**Finding the share of Mg replaced by Ca that gives Mg2Ge (antifluorite) a target mean nearest-neighbour distance**

We search for the share of Mg replaced by Ca that sets the mean nearest-neighbour distance of Mg2Ge (antifluorite) to 2.75 Å within 0.01 Å. Each run uses PET-OMAD-S in UPET. Calculations are available only at 0, 12.5, 50, 75 and 100 %.

We begin with 100 %, which gives 3.08 Å. The first run used a setting at one end of the range and gave a value that is too high. Only settings on one side remain. The next run therefore uses 50 %, which gives 2.91 Å.

The last two runs define a straight line. This line meets the target at about 3 %. We use 0 %, the nearest available setting, and obtain 2.75 Å. This is within the tolerance, so no further run is needed.

The following table records each run in the sequence in which it was carried out.

| share replaced (%) | mean nearest-neighbour distance (Å) |
|---|---|
| 100 | 3.08 |
| 50 | 2.91 |
| 0 | 2.75 |